The pressure at which the lattice parameter c of CdPbTeSe (R3m) reaches 21.114 Å, within 0.060 Å, is determined from PBE calculations performed with VASP 6.6.1. Runs could be performed at 0, 2, 4, 6 and 8 GPa only.

The search is started at 0 GPa, where 21.286 Å is obtained.

The current value was too high. Given that pressure usually shortens the lattice parameters, a run at 2 GPa was carried out, and 20.999 Å was found.

No setting meets the tolerance. The neighbouring settings 0 GPa and 2 GPa give results either side of the target of 21.114 Å, but neither lies close enough. The nearer is 2 GPa, with 20.999 Å, and a straight line between the two results reaches 21.114 Å at about 1.2 GPa.